Using LDA in VASP, the mean nearest-neighbour distance is calculated for candidates from a set of 9 crystals of space group I-4m2, one after another, until one reaches 1.945 Å within 0.040 Å.

The mean atomic mass of each candidate is already known and is listed in the table below.

```
candidate,mean atomic mass (u)
ZrHfSi2O8,37.82
TaNbB2O8,35.29
SnBi2Te4,149.58
TaNbGa2O8,45.11
GaGeSbSe4,82.86
MgZn4O5,36.58
TaAl2Ni,73.40
TaNbAl2O8,37.98
Al5SbAs2P2,46.85
```

Earlier results for crystals of space group I-4m2 indicate that the mean atomic mass and the mean nearest-neighbour distance mostly rise together. Candidates with a higher mean atomic mass are therefore expected to have a larger mean nearest-neighbour distance.

Starting with Al5SbAs2P2, the search obtains a mean nearest-neighbour distance of 2.427 Å.

Because the last result is too high, the search moves to a crystal with a lower mean atomic mass, namely MgZn4O5 (36.58 u). The result is 1.950 Å.

This is close enough to the target of 1.945 Å, and the search among the crystals ends here.